### Biaxial strain in the (001) plane required for a target in-plane stress in ZnCdFeNi (Pmm2)

At which biaxial strain in the (001) plane does the in-plane stress of ZnCdFeNi (Pmm2) come to 1.66 GPa, within 0.40 GPa? Calculations with PBE in VASP answer this. The available settings are limited to -2.4, -1.2, +1.2 and +2.4 %, and no runs are possible between or beyond them.

We start at +2.4 %, which gives 3.41 GPa. So far the result is too high. It is known that more stretching needs more tensile stress, and this points to +1.2 % as the next setting. That run gives 1.88 GPa. This meets the tolerance, and no further runs are needed.